Calculations with PBEsol, carried out in VASP 6.6.1, are used to find the share of Cl replaced by F at which NaCl (rock salt) has a density of 2.30 g/cm³, to within 0.03 g/cm³. At settings other than 0, 25, 50, 75 and 100 %, no runs could be done.

Starting at 75 %, one obtains 2.48 g/cm³. Being too high, the result calls for a change of setting whose direction is not yet known. The run at 25 % gives 2.24 g/cm³. The target lies between the results at 25 % and 75 %. The next run is therefore at 50 %, between the two, and gives 2.32 g/cm³. The deviation from the target is now within the tolerance, and the search is concluded.